**Finding the pressure at which MgSiAs2 (I-42d) reaches a chosen density**

The task is to find the pressure at which MgSiAs2 (I-42d) has a density of 3.61 g/cm³, to within 0.01 g/cm³, using calculations with PET-MAD-S 1.6 in UPET. For this task, the runs have been set up at 0, 0.5, 1 and 2 GPa and at no other settings.

As a starting point we take 0 GPa, and the result is 3.58 g/cm³. Since the value is too low and pressure raises the density, there is no need to test settings on the other side. The next run, at 0.5 GPa, produces 3.61 g/cm³. This result is within the tolerance, which completes the search.